# A target minimum direct gap among sheets that contain tin

We look for a crystal with a minimum direct gap of 0.679 eV, give or take 0.080 eV, among 15 sheets that contain tin. Each candidate is calculated in turn with PBEsol in SIESTA.

From earlier calculations, the mean nearest-neighbour distance of each candidate is already known. The values are listed below.

| candidate | mean nearest-neighbour distance (Å) |
|---|---|
| ZrSn2S6 | 2.569 |
| Hf2SnS6 | 2.515 |
| SnS2 | 2.595 |
| Cd2Sn2P2IBr | 2.746 |
| LaSnSbTe4 | 3.096 |
| YSnSbTe4 | 3.048 |
| ZnSn3O4 | 2.106 |
| SnPb3Se2S2 | 2.741 |
| CdSn3O4 | 2.191 |
| TiSn2S6 | 2.503 |
| SnO2 | 2.127 |
| SnSe2 | 2.740 |
| SrSnI2F2 | 2.776 |
| SnBrN | 2.357 |
| Sn2Se3S | 2.672 |

In sheets that contain tin, as earlier results show, the minimum direct gap mostly decreases as the mean nearest-neighbour distance becomes larger. This served as our guide in the search.

For SnO2, the first candidate, the calculated minimum direct gap is 2.978 eV. The result is above the target. We therefore pick LaSnSbTe4, whose mean nearest-neighbour distance is larger at 3.096 Å, and obtain 0.720 eV. This is within the tolerance of the target value, so this crystal is the one we wanted and no further candidates need to be checked.